**Tuning the shortest interatomic distance of Mo (bcc) by isotropic strain**

To find the isotropic strain that gives Mo (bcc) a shortest interatomic distance of 2.66 Å (within 0.01 Å), we ran a series of PBEsol calculations in the unnamed code. For this question, the choice is limited to -3, -2.5, -2, -1, 0, +0.5, +1, +1.5, +2 and +3 %, since those are the only settings at which runs are possible.

The first run, at 0 %, gives 2.71 Å.

At this point the result is too high. It is known that stretching the lattice lengthens the bonds. Following that, the next run uses −3 %, and the value there is 2.63 Å.

Fitting a straight line to the last two runs gives about −1.87 %. The nearest available setting, −2 %, yields 2.66 Å.

That meets the target: at −2 % the value is 2.66 Å.